Which of 11 crystals of space group Fm-3m has a band gap of 4.30 eV, within 0.20 eV? The band gap is calculated for one candidate at a time, with HSE06 in VASP 6.6.1. The structures were relaxed beforehand with PBE, a different method. We already have the mean atomic mass for all candidates:

```
candidate   mean atomic mass (u)
RbKCd2F6                      46
Cs2InCuBr6                    92
Ba2HfTiO6                     60
Rb3ScI6                      106
Li2LuInI6                    107
Rb2KScH6                      26
Ba2NaLiH6                     31
Cs2ReCl6                      74
Cs2InAgBr6                    97
ScTaPb2O6                     74
Cs2InAuBr6                   106
```

The choice is guided by earlier results. In crystals of space group Fm-3m, a higher mean atomic mass mostly comes with a smaller band gap. The search begins with Rb3ScI6. It gives 3.63 eV. Below target, so the search turns to a lower mean atomic mass. Cs2InCuBr6 has 92 u and gives 0.36 eV. Cs2InCuBr6 did not follow the trend. Its result lies further from the target. Clearly mean atomic mass is only part of the picture. The search goes on. Since the value is too low, Ba2NaLiH6 is tried next because of its lower mean atomic mass of 31 u. Its result is 3.02 eV. That is too low. So a crystal with a lower mean atomic mass comes next: Rb2KScH6, whose mean atomic mass is 26 u. It gives 4.36 eV. Close enough. This is the crystal with a result near 4.30 eV, and no more candidates are needed.